**The electron affinity we want: a search through films that contain lithium**

You want to know which of 11 films that contain lithium comes to an electron affinity of 3.3 eV, give or take 0.1 eV. I work through them one at a time with HSE06@PBE in GPAW. The geometries are those relaxed with PBEsol, a separate step with another method.

The table below lists the band gap of each candidate from earlier calculations.

```json
[
  {"candidate": "Li3AuS2(010)", "crystal structure": "Ibam", "film": "11.2 Å", "band gap (eV)": 2.8},
  {"candidate": "Li2GeO3(110)", "crystal structure": "Cmc2_1", "film": "9.5 Å", "band gap (eV)": 5.3},
  {"candidate": "LiAlO2(001)", "crystal structure": "P4_12_12", "film": "6.3 Å", "band gap (eV)": 5.5},
  {"candidate": "RbLiF2(001)", "crystal structure": "C2/c", "film": "3.9 Å", "band gap (eV)": 7.0},
  {"candidate": "NaLiAl2O4(010)", "crystal structure": "C2/m", "film": "5.7 Å", "band gap (eV)": 5.2},
  {"candidate": "Li4SiGeO6(010)", "crystal structure": "Cm", "film": "9.5 Å", "band gap (eV)": 5.9},
  {"candidate": "LiAgCl2(110)", "crystal structure": "P4/mmm", "film": "10.7 Å", "band gap (eV)": 3.0},
  {"candidate": "LiNbS3(11-20)", "crystal structure": "R-3", "film": "12.3 Å", "band gap (eV)": 2.0},
  {"candidate": "LiZn2AgP2(110)", "crystal structure": "–", "film": "8 Å, Ag at the surface", "band gap (eV)": 1.2},
  {"candidate": "LiZnN(110)", "crystal structure": "half-Heusler", "film": "5.2 Å", "band gap (eV)": 1.6},
  {"candidate": "LiAgF4(001)", "crystal structure": "P2_1/c", "film": "4.0 Å", "band gap (eV)": 3.8}
]
```

I let earlier results for films that contain lithium guide the choice. In those, the electron affinity is mostly smaller where the band gap is larger.

NaLiAl2O4(010) goes first, at 1.7 eV. Too low, so I move to a smaller band gap. Li3AuS2(010) has 2.8 eV and comes out at 1.8 eV. That is too low, so I take a crystal with a smaller band gap next: LiZn2AgP2(110), whose band gap is 1.2 eV. It gives 3.7 eV. From the last two results, a straight line gives about 1.5 eV for the band gap. I take LiZnN(110) (1.6 eV), the nearest candidate left, and get 3.3 eV. This lies within the tolerance, so the search ends with this crystal after four runs.